### Finding the biaxial strain in the (001) plane that gives Al3Cu3Ru4 (C2/m) a chosen volume per atom

Goal: a volume per atom of 13.21 Å³ for Al3Cu3Ru4 (C2/m), within 0.02 Å³, by choosing the biaxial strain in the (001) plane. Method: r2SCAN, run in VASP. Runs are available only at -1.5, 0, +1.5 and +3 %.

The first run, at 0 %, gives 12.94 Å³. At this point the value is too low. A known fact helps here: stretching a crystal usually gives it more volume. It points the search toward +3 %. The value for +3 % is 13.22 Å³. This meets the target within the tolerance. The search took two runs. To hit exactly 13.21 Å³, interpolation suggests a setting of about +2.89 %.